CdTe (wurtzite): the thickness of a film with (10-10) faces is sought at which the minimum direct gap equals 1.806 eV within 0.030 eV. Runs use HSE06@PBE in GPAW 26.7.0. Before these calculations, all structures had been relaxed with PBE. Runs are available only at 4, 8.1, 12.1 and 16.2 Å.

Run 1 at 4 Å yields 2.360 eV. Run one sat at the edge of the available settings and came out too high. With one side left to search, 8.1 Å is next. Result: 2.002 eV. The value moved toward the target without reaching it, so the next run goes further, to 12.1 Å. It gives 1.815 eV. The result lies within tolerance. Total: three runs.